**Exercise: choosing from crystals that contain gallium by band gap**

The target was a band gap of 4.900 eV, with a tolerance of 0.100 eV, and the candidates were 12 crystals that contain gallium. Each run used PBEsol+D3 in GPAW and covered a single candidate. The structures used here had first been relaxed with a different method, r2SCAN.

The table below listed the candidates with their mean atomic mass, which was known before the search began.

```
candidate         structure  mean atomic mass (u)
GaInS3                  R3c                  56.1
NaGaF4                 Cmcm                  28.1
GaAlAs2                 R3m                  61.6
GaAs            zinc blende                  72.3
Al3GaSb3P                Pm                  68.4
Al2GaCd3As3Se3           Cm                  76.9
GaInAs2               P-4m2                  83.6
Al2Ga2SbN3               Pm                  44.6
AlGa2InO6                R3                  37.7
AlGa3P4                  Cm                  45.0
Ga6As5N                P31m                  67.2
GaAlN2                   Cm                  31.2
```

Earlier data on crystals that contain gallium showed a higher mean atomic mass mostly paired with a smaller band gap. The next candidate was chosen with this in mind.

1. The search started with GaInAs2. Its band gap was 0.000 eV.
2. The value lay below the target, so the search moved to a lower mean atomic mass. For GaAlN2, with 31.2 u, the calculation gave 2.977 eV.
3. The last value fell short of the target, so NaGaF4, with its lower mean atomic mass of 28.1 u, was calculated next, giving 4.913 eV.

The calculation for NaGaF4 gave 4.913 eV, which was within the tolerance, so the search ended there.